Tuning the density of Mg2ZnO3 (C2/m) by share of Mg replaced by Cd

Target: a density of 4.7 g/cm³ for Mg2ZnO3 (C2/m), within 0.2 g/cm³. Parameter: share of Mg replaced by Cd. Method: PBEsol in VASP. Permitted settings for the runs: 0, 25, 50, 75 and 100 %.

The first run, at 50 %, gives 6.4 g/cm³. As the value is too high and one run gives no direction, a second calculation is performed at 100 %, with the result 7.8 g/cm³. Direction incorrect. The next run at 25 %, on the other side, gives 5.6 g/cm³. The result moved toward the target without reaching it, so the setting is taken further to 0 %, giving 4.7 g/cm³. This is within the tolerance, and the search ends.

The runs described above are listed below in the order in which they were performed.

\begin{tabular}{lr}
\hline
share replaced (\%) & density (g/cm³) \\
\hline
50 & 6.4 \\
100 & 7.8 \\
25 & 5.6 \\
0 & 4.7 \\
\hline
\end{tabular}